## Screening crystals of space group Imm2 for a given maximum zone-centre phonon frequency without LO shift

This section searches 11 crystals of space group Imm2 for a crystal with a maximum zone-centre phonon frequency without LO shift of 725.3 cm⁻¹, allowing a deviation of 20.0 cm⁻¹. Calculations with SevenNet-l3i5 in SevenNet are carried out for one candidate after another. The following table summarizes the bulk modulus of the candidates, as obtained in earlier calculations.

```
candidate    bulk modulus (GPa)
NbSi2C3                   179.3
Al2Ga2InP5                 71.0
Zn3Sn2O5                   72.5
Zn3TeSe2                   52.5
Mg2Hg3S5                   46.6
Mg3Se2S                    47.0
Mg2Hg3O5                   91.2
Mg7Te2Se2S3                42.8
ZrSi2Ge2C                  75.3
Mg2Hg3Se5                  41.7
CrNiTe2                    74.2
```

Earlier results for crystals of space group Imm2 show that those with a higher bulk modulus mostly have a higher maximum zone-centre phonon frequency without LO shift. This guides the choice of candidates.

1. Starting with Al2Ga2InP5, the search obtains a maximum zone-centre phonon frequency without LO shift of 397.2 cm⁻¹.
2. This is too low, so the next candidate should have a higher bulk modulus: NbSi2C3, with 179.3 GPa. It gives 723.0 cm⁻¹.

This is close enough to the target of 725.3 cm⁻¹, and the search among the crystals ends here.